### Finding a suitable shear modulus among crystals that contain calcium

This search looked for a crystal among 12 crystals that contain calcium with a shear modulus of 23.0 GPa, within 3.0 GPa. The shear modulus was computed one candidate at a time, with MACE-MPA-0+D3(BJ) in MACE 0.3.16. The table below lists the volume per atom of each candidate, taken from earlier calculations.

| candidate | structure | volume per atom (Å³) |
|---|---|---|
| SrCa2O3 | Immm | 15.773 |
| CaMg2ZnCd2Se6 | Cm | 27.780 |
| CaTi3Pb2O9 | P4mm | 12.398 |
| Ca2TiPtO6 | C2/m | 11.286 |
| CaMgPI | R3m | 25.683 |
| SrCaO2 | P-3m1 | 15.371 |
| SrCa2Se3 | P-3m1 | 27.018 |
| Na2CaZrO4 | P-1 | 13.008 |
| Ba2Ca2BiAsS | I4mm | 33.411 |
| CaTiO3 | cubic perovskite | 11.533 |
| SrCaHf2O6 | Cmmm | 13.345 |
| CaMg2Bi2 | P-3m1 | 29.236 |

Earlier results for crystals that contain calcium showed that those with a larger volume per atom mostly had a lower shear modulus, and this was used to guide the choice of candidates. For the first candidate, CaMg2ZnCd2Se6, the shear modulus was 10.8 GPa. The value was too low. The next candidate therefore had a smaller volume per atom: CaMgPI, with 25.683 Å³, which gave 21.9 GPa. This matched the target of 23.0 GPa, and the search was stopped.